### MgGeO3 (R-3): the strain along [11-20] under uniaxial stress required for a prescribed band gap

To determine at which strain along [11-20] under uniaxial stress the band gap of MgGeO3 (R-3) comes to 6.117 eV (within 0.009 eV), we performed a series of HSE06@PBE calculations with GPAW. The crystal structures used in these calculations had previously been relaxed at the LDA level. Runs can be carried out only at -0.75, 0, +0.75 and +1.5 %, with no intermediate settings.

We began at 0 %, which yields 6.073 eV.

Being too low, this value called for a second run to establish the direction, and at +0.75 % we find 6.004 eV.

From a straight line through the last two points, the target should lie at roughly −0.48 %. The run at −0.75 %, the nearest setting available, yields 6.114 eV.

This value is within the tolerance, so the search ends after three runs.

For completeness, every run discussed in this section is collected in the following table in chronological order.

| strain (%) | band gap (eV) |
|---|---|
| 0 | 6.073 |
| 0.75 | 6.004 |
| −0.75 | 6.114 |